Screening films with (110) faces that contain nitrogen for a specified electron affinity

Sought: one of 10 films with (110) faces that contain nitrogen with an electron affinity of 3.57 eV, within 0.05 eV. Candidates are calculated one at a time with PBE in CP2K 2026.2. The crystal structures had been relaxed with PBEsol before these calculations.

Earlier calculations provide the band gap listed below for each candidate.

```
candidate	crystal structure	film	band gap (eV)
YSc3InN5(110)	I4mm	9.2 Å	0.73
YSc4InN6(110)	–	9 Å, In at the surface	0.46
Sc3Al2N5(110)	I4/mmm	6.5 Å	1.04
Sc3In2N5(110)	I4/mmm	9.1 Å	1.13
NaSi2N3(110)	Cmc2_1	14.3 Å	3.23
AlN(110)	rock salt	10.0 Å	1.11
YSc4N5(110)	I4/m	15.3 Å	0.29
YSc4AlN6(110)	–	9 Å, Al at the surface	0.27
Ti2N2O(110)	Cmc2_1	15.4 Å	2.06
YSc2N3(110)	I4/mmm	4.6 Å	0.35
```

Within films with (110) faces that contain nitrogen, earlier results show band gap and electron affinity mostly moving in opposite directions, a larger band gap with a smaller electron affinity. This guides the search.

YSc4AlN6(110) is calculated first and gives 3.79 eV. This is too high, so the next candidate has a larger band gap: YSc2N3(110), with 0.35 eV. It gives 2.55 eV. The value lies below the target, so YSc4N5(110) is chosen for its smaller band gap, 0.29 eV. It yields 3.57 eV. This meets the target within the tolerance, so the search ends here with this crystal.